## Search over biaxial strain in the (001) plane for a target volume per atom of MgZnSn4O10 (Amm2)

Goal: a volume per atom of 13.932 Å³ (tolerance 0.030 Å³) for MgZnSn4O10 (Amm2), by adjusting the biaxial strain in the (001) plane. Method: PET-OMat-S in UPET. The available settings are limited to -2, -1, 0, +1 and +2 %, and I have no runs at any other value.

The first run, at +1 %, gave 13.762 Å³.

So far the result is too low. It is known that stretching a crystal usually gives it more volume. On that basis I continued with +2 %, which gave 13.939 Å³.

The result lies within the tolerance of the target, so no further runs are needed.